At which biaxial strain in the (001) plane does GeSnC14 (P-4m2) have an in-plane stress of -4.4 GPa, within 0.4 GPa? This is determined with MACE-MPA-0 calculations in MACE 0.3.16. The answer must come from runs at -1, -0.5, +0.5 and +1 %, since these are the only settings that can be computed.

A first calculation at -0.5 % yields -2.2 GPa. More stretching needs more tensile stress. As the value is too high, -1 % is the next setting to try. It gives -4.3 GPa. This is close enough to -4.4 GPa. The search is complete.